The aim is to find the share of Co replaced by Ru at which the mean nearest-neighbour distance of LuCo3B2 (P6/mmm) reaches 2.281 Å, within 0.006 Å. This is determined by calculations with MACE-MPA-0 in MACE. No settings other than 0, 16.7, 50, 83.3 and 100 % are accessible in the calculations.

At 50 %, the first calculation yielded 2.260 Å. Being below the target, this value calls for a second run to show which way to go. At 83.3 %, 2.285 Å was obtained. The required value of 2.281 Å is reproduced within the tolerance. No further settings were tried.